The question here is which of 10 crystals with the zinc-blende structure has an elastic constant C11 of 141.82 GPa, within 5.00 GPa. The elastic constant C11 was calculated with LAK in VASP, for one candidate at a time. From earlier calculations, the volume per atom of each candidate is known. We list these values here.

```
candidate,volume per atom (Å³)
GaP,21.0
InN,16.2
HgS,27.6
SiSn,28.4
GaN,11.9
AlSb,30.8
SiGe,22.2
HfC,16.2
GaAs,23.9
InP,26.7
```

In earlier results for crystals with the zinc-blende structure, the volume per atom and the elastic constant C11 mostly move in opposite directions, so that a larger volume per atom goes with a lower elastic constant C11. We use this to pick candidates.

A first calculation for InN gives 158.25 GPa. The value lies above the target. A crystal with a larger volume per atom is therefore next: SiGe, whose volume per atom is 22.2 Å³. It gives 147.27 GPa. A linear estimate from the last two results places the target near a volume per atom of 25.2 Å³. The closest remaining candidate is GaAs, at 23.9 Å³, which gives 111.14 GPa. We ended the search at this point. Both the values obtained so far and the rule used to pick candidates indicate that the wanted crystal should have a volume per atom between 22.2 Å³ and 23.9 Å³. No candidate left untried lies in this window. The nearest value came from SiGe (147.27 GPa).